# Effect of biaxial strain in the (0001) plane on the volume per atom of Ti2TaW3 (P3m1)

The biaxial strain in the (0001) plane at which Ti2TaW3 (P3m1) attains a volume per atom of 16.642 Å³, within 0.020 Å³, is sought through calculations with PET-OMat-S in UPET 0.3.1. The runs are restricted to -0.8, 0, +0.8 and +1.6 %.

The first run, at -0.8 %, gives 16.438 Å³.

The value so far is too low. Since stretching a crystal usually gives it more volume, the next run uses +0.8 %, which gives 16.654 Å³.

As this lies within the tolerance, no further runs are needed. The search took two runs.

The exact target of 16.642 Å³ corresponds, by interpolation, to about +0.711 %.